### Finding the right pressure for a chosen volume per atom in AlBN2 (P3m1)

At which pressure does the volume per atom of AlBN2 (P3m1) reach 7.965 Å³, give or take 0.010 Å³? Calculations with PBEsol in VASP 6.6.1 can answer that. The choice is limited to the settings that can actually be calculated, namely 0, 2, 4 and 8 GPa.

To begin with, a run at 0 GPa gives 8.211 Å³.

With the current value too high, we can use a simple physical fact. Pressure lowers the volume per atom. Following this, the search moves to 4 GPa and obtains 8.085 Å³.

The linear estimate from the last two runs is about 7.8 GPa. The nearest setting to that is 8 GPa, and the run there gives 7.968 Å³.

So 8 GPa is the answer, giving 7.968 Å³ against a target of 7.965 Å³. It took three runs in all.